### Screening crystals of two elements for a target density of states near the Fermi level

The task was to identify which of 11 crystals of two elements has a density of states near the Fermi level of 0.228 states/eV per atom within 0.020 states/eV per atom. The density of states near the Fermi level was computed successively for individual candidates with revPBE+D3(BJ) in Quantum ESPRESSO 7.5. Structural relaxation had been carried out beforehand using PBEsol. The following table gives the known mean atomic mass of each candidate.

| candidate | structure | mean atomic mass (u) |
|---|---|---|
| GaBi | zinc blende | 139 |
| Ag3Au | P6_3/mmc | 130 |
| CaSn | Cmcm | 79 |
| CuO | P4_2/mmc | 40 |
| GeSn | P-3m1 | 96 |
| Ag3Au | Cu3Au type | 130 |
| Ag2F | CdI2 type | 78 |
| Ag3Au | R-3m | 130 |
| CaSi | Cmcm | 34 |
| Li3Hg | Fm-3m | 55 |
| BaSi | Cmcm | 83 |

The choice of candidates was guided by earlier results for crystals of two elements, in which a higher mean atomic mass mostly goes with a lower density of states near the Fermi level.

The search started with Li3Hg, whose density of states near the Fermi level comes out as 0.409 states/eV per atom. The value lies above the target. The next candidate, GeSn, has a higher mean atomic mass of 96 u and gives 0.219 states/eV per atom. The result lies within the tolerance, and this crystal is therefore the one sought.